To find the thickness of a film with (100) faces that brings the work function of NbVN2 (Imm2) to 4.096 eV (tolerance 0.008 eV), we ran a series of PBEsol calculations in Quantum ESPRESSO 7.5. Within this study, runs can be made at 4.3, 5.7, 7.1 and 8.5 Å and at no other setting.

Our initial setting of 7.1 Å gives 4.117 eV. A second run at 5.7 Å, made because the first value was too high and the direction not yet known, yields 4.096 eV. No further settings were tried, as this value falls within the tolerance. The search thus required two runs.